# Setting the mean nearest-neighbour distance of MgZnSn2O6 (R3) through the pressure

At which pressure does the mean nearest-neighbour distance of MgZnSn2O6 (R3) come to 2.0291 Å, within 0.0020 Å? I answered this with calculations using PBEsol in SIESTA. Only 0, 2, 4, 6 and 8 GPa can be used as settings.

The first run, at 0 GPa, gives 2.0535 Å.

At this point the result was too high. It is known that pressure usually brings the atoms closer together, so the next run used 2 GPa and gave 2.0457 Å.

A straight line through the last two runs reaches the target at about 6.3 GPa. The nearest available setting is 6 GPa, which gives 2.0299 Å.

This meets the target: at 6 GPa, the value is 2.0299 Å.